Goal of this workflow: a mean nearest-neighbour distance of 2.0598 Å (within 0.0010 Å) for YCrO3 (Pnma), reached by adjusting the biaxial strain in the (100) plane. Each run is a PBE calculation in VASP. The settings available for a run are -2, -1, 0, +1 and +2 %, and nothing in between.

At 0 %, the first calculation comes out at 2.0483 Å. So far the value is too low, and stretching a crystal usually moves its atoms apart. That points to +2 % as the next setting, and it gives 2.0646 Å.

From the last two runs, a linear estimate lands at about +1.4 %. The closest setting we have is +1 %. There the value is 2.0571 Å. Between +1 % and +2 %, two adjacent settings, the result crosses 2.0598 Å, but neither lands within the tolerance. The nearest result is 2.0571 Å, from +1 %. Interpolating linearly between them gives an estimate of about +1.4 %.